# Finding the pressure that gives Pt2Si (P6_3/mmc) a target lattice parameter c

Target: a lattice parameter c of 5.78 Å for Pt2Si (P6_3/mmc), within 0.03 Å. The pressure is varied in r2SCAN+rVV10 runs with VASP. We can run at 0, 4, 8, 12 and 16 GPa only.

The search starts at 0 GPa, which gives 6.31 Å. Pressure usually shortens the lattice parameters. With the current value too high, the next setting is 4 GPa, which yields 6.17 Å.

A straight line through the last two runs reaches the target at about 15.1 GPa. The nearest available setting, 16 GPa, gives 5.77 Å. That is close enough to the target of 5.78 Å, and the search stops after three runs.